I ask which of 11 crystals of space group P3m1 has a minimum direct gap of 2.217 eV, within 0.080 eV, and calculate the minimum direct gap one candidate at a time with PBE+D3(BJ) in CP2K 2026.2. All structures were relaxed with PBEsol prior to the calculations reported here. Each candidate's mean atomic mass is known in advance, as listed in the following table.

```
candidate	mean atomic mass (u)
MgZn2O3	34
Al3AsP2	36
ZnCd7S8	69
AlGaInAs3	73
MgZnCdS3	50
Al2AsP	40
CdHgS2	94
AlIn5As3P3	77
AlGaInN3	42
Al2SbP	52
Zn7CdTe2S6	64
```

I guide the selection by a trend seen in earlier results for crystals of space group P3m1: a higher mean atomic mass mostly comes with a smaller minimum direct gap.

A first calculation for CdHgS2 yields 0.184 eV. The result falls short of the target. I therefore choose MgZnCdS3, whose mean atomic mass is lower at 50 u, and obtain 1.791 eV. Too low. A crystal with a lower mean atomic mass comes next, namely Al2AsP at 40 u, which gives 2.188 eV. I therefore take this crystal as the one I was looking for, since its result meets the target within the tolerance. In total I made three runs.